## Search over share of Ge replaced by Si for a chosen linear thermal expansion coefficient at 300 K of SrGaGeH (P3m1)

The question here is which share of Ge replaced by Si brings the linear thermal expansion coefficient at 300 K of SrGaGeH (P3m1) to 19.16 ×10⁻⁶/K, within 0.06 ×10⁻⁶/K. I ran PET-OMAD-S in UPET to find it. The available runs cover 0, 33.3, 66.7 and 100 % and nothing in between.

The run at 33.3 % comes out at 19.02 ×10⁻⁶/K. Since the result is too low and one point gives no direction, I add a run at 66.7 %. It gives 18.42 ×10⁻⁶/K. The value moved the wrong way, so the next run is at 0 %, on the opposite side: 19.20 ×10⁻⁶/K. This lies close enough to the target of 19.16 ×10⁻⁶/K, and I stopped after three runs. By interpolation between runs, the value would be exactly 19.16 ×10⁻⁶/K at about 7.4 %.